**The biaxial strain in the (0001) plane at which Mg2TiGeO6 (R3) attains a given density**

For Mg2TiGeO6 (R3), the aim is a density of 4.270 g/cm³, within 0.004 g/cm³, by adjusting the biaxial strain in the (0001) plane. Each run is calculated with rigid-ion Morse in LAMMPS. Runs could be performed at 0, +0.5, +1 and +1.5 % and at no other settings.

A first calculation at 0 % gives 4.298 g/cm³. The value so far is too high. Since stretching a crystal usually lowers its density, the next setting is +1 %, which gives 4.238 g/cm³. By a linear estimate from the last two runs, the target lies at about +0.47 %. The nearest setting, +0.5 %, yields 4.268 g/cm³. This is close enough to the target, and three runs suffice.